Sought: the strain along [1-100] under uniaxial stress that brings the mean nearest-neighbour distance of In4SiGe3O14 (R-3m) to 1.9353 Å, within 0.0008 Å. Each run uses PET-OMat-S in UPET 0.3.1. Only the settings -3, -2, -1 and 0 % are available for calculation, and no values in between can be run.

The search begins at -3 %, with a result of 1.9232 Å. It is known that stretching a crystal usually moves its atoms apart. Because the current value is too low, the next run used -1 % and obtained 1.9350 Å. This is within the tolerance. The search is complete after two runs.